Candidates for a target work function among films with (001) faces that contain boron

Sought: a crystal, out of 11 films with (001) faces that contain boron, whose work function is within 0.07 eV of 5.08 eV. Method: PBEsol. Program: VASP 6.6.1. One candidate per run. The mean nearest-neighbour distance of each candidate, known from earlier calculations, is listed below.

\begin{tabular}{lrrr}
\hline
candidate & crystal structure & film & mean nearest-neighbour distance (Å) \\
\hline
NbB(001) & – & 8 Å, Nb at the surface & 2.0587 \\
FeB(001) & Cmcm & 8.9 Å & 1.9354 \\
Ni3B2C(001) & – & 9 Å, C at the surface & 1.8773 \\
Cr2WB3(001) & – & 9 Å, W at the surface & 1.9594 \\
TiB(001) & Pnma & 9.1 Å & 2.0140 \\
Fe5B3P2(001) & – & 7 Å, P at the surface & 2.0121 \\
CoNiB2(001) & P2\_1/m & 16.0 Å & 1.9238 \\
ZrB12(001) & Fm-3m & 7.4 Å & 1.7414 \\
Fe3NiB4(001) & – & 8 Å, Ni at the surface & 1.8993 \\
MnFe3B4(001) & – & 8 Å, Mn at the surface & 1.9163 \\
FeB4(001) & Pnnm & 9.0 Å & 1.7360 \\
\hline
\end{tabular}

Earlier results for films with (001) faces that contain boron show that those with a larger mean nearest-neighbour distance mostly have a smaller work function. This guides the choice of candidates.

First, NbB(001) is calculated, giving 3.54 eV. Below target, so the next choice is Ni3B2C(001), with a smaller mean nearest-neighbour distance of 1.8773 Å. It yields 5.33 eV. From the last two results, a linear estimate places the target at a mean nearest-neighbour distance of about 1.9026 Å. The candidate nearest to this is Fe3NiB4(001), with a mean nearest-neighbour distance of 1.8993 Å. It gives 5.08 eV. This meets the target within the tolerance, and the search among the crystals ends here.